Among 10 crystals that contain aluminium, we look for one whose electronic permittivity is 8.182, give or take 0.200, using r2SCAN+D3(BJ) in the unnamed plane-wave code to calculate one candidate after another. From earlier calculations, the minimum direct gap of each candidate is already known:

```json
[
  {"candidate": "Al3Ga2InN6 (P31m)", "minimum direct gap (eV)": 2.7},
  {"candidate": "Al3AsP2 (P3m1)", "minimum direct gap (eV)": 2.9},
  {"candidate": "YScAlN3 (P3m1)", "minimum direct gap (eV)": 1.9},
  {"candidate": "YAl3O6 (R3)", "minimum direct gap (eV)": 5.9},
  {"candidate": "LaYAl2O6 (R32)", "minimum direct gap (eV)": 5.1},
  {"candidate": "GaAlP2 (R3m)", "minimum direct gap (eV)": 1.3},
  {"candidate": "AlAs (zinc blende)", "minimum direct gap (eV)": 2.7},
  {"candidate": "AlGa4InP6 (R3)", "minimum direct gap (eV)": 1.7},
  {"candidate": "Al4GaP5 (R3m)", "minimum direct gap (eV)": 2.7},
  {"candidate": "AlAgS2 (P3m1)", "minimum direct gap (eV)": 2.4}
]
```

Within crystals that contain aluminium, earlier results link a larger minimum direct gap to a lower electronic permittivity in most cases. That link steers the choice.

The search starts with GaAlP2, whose electronic permittivity turns out to be 10.320.

That is too high, so the next candidate should have a larger minimum direct gap: Al3Ga2InN6, at 2.7 eV. It gives 4.968.

A linear estimate from the last two results points to a minimum direct gap near 1.9 eV. The closest remaining candidate is YScAlN3, with 1.9 eV, and its result is 8.084.

This is the crystal the search was looking for, found after three runs.